Finding a crystal with a given density of states near the Fermi level among crystals that contain cobalt

The task is to find which of 9 crystals that contain cobalt has a density of states near the Fermi level of 0.811 states/eV per atom, within 0.020 states/eV per atom. For this, the density of states near the Fermi level of one candidate after another is calculated with AM05, using SIESTA. A different method, PBE, had been used to relax the crystal structures before these calculations were made.

The mean atomic mass of each candidate is already known and is listed in the following table.

<table>
<tr><th>candidate</th><th>mean atomic mass (u)</th></tr>
<tr><td>CoNiSiGe (Pmn2_1)</td><td>54.59</td></tr>
<tr><td>FeCoPd2 (I-4m2)</td><td>81.90</td></tr>
<tr><td>CoNiCuMo (I-4m2)</td><td>69.28</td></tr>
<tr><td>Fe4Co (I4/mmm)</td><td>56.46</td></tr>
<tr><td>CoAsO3 (P4mm)</td><td>36.37</td></tr>
<tr><td>FeCoNi2 (I-4m2)</td><td>58.04</td></tr>
<tr><td>CoNiPdPt (Cmmm)</td><td>104.78</td></tr>
<tr><td>Fe2Co3Ag3 (P4mm)</td><td>76.51</td></tr>
<tr><td>FeCoPt2 (I-4m2)</td><td>126.23</td></tr>
</table>

Earlier results for crystals that contain cobalt show that those with a higher mean atomic mass mostly have a higher density of states near the Fermi level. This is used to guide the choice of the next candidate.

The calculation is first made for FeCoPd2, giving 1.115 states/eV per atom.

The result lies above the target. For this reason CoNiSiGe is taken next, as its mean atomic mass is lower (54.59 u). A value of 0.378 states/eV per atom is obtained.

If a straight line is drawn through the last two results, the target is expected at a mean atomic mass of about 70.64 u. The closest candidate left is CoNiCuMo (69.28 u), for which 0.803 states/eV per atom is obtained.

With this crystal the target is reached, so no further candidates need to be calculated.